Among 10 crystals of space group Amm2, a crystal is sought whose formation energy equals -0.71 eV/atom, within 0.07 eV/atom. Each candidate is calculated in turn with LDA in VASP.

Values of the mean nearest-neighbour distance, taken from earlier calculations, are shown for every candidate in the table.

```
candidate     mean nearest-neighbour distance (Å)
ZrHfCo4SiGe3                                2.350
WMoO5                                       1.889
CsNa5S6                                     2.489
ScNbPb2O6                                   2.022
ZrHfCo4Si3Ge                                2.329
TiTa2CN2                                    2.056
HfWB2                                       2.105
RbNa5S6                                     2.487
KNa5S6                                      2.484
Pd2Pt4Ge3                                   2.487
```

Earlier results for crystals of space group Amm2 show that those with a larger mean nearest-neighbour distance mostly have a higher formation energy, and this guides the choice.

As a starting point, TiTa2CN2 is calculated, giving a formation energy of -1.15 eV/atom.

Since the result falls short of the target, the next candidate is HfWB2, with a larger mean nearest-neighbour distance of 2.105 Å. Its result is -0.73 eV/atom.

With this value inside the tolerance, the search is complete after two runs.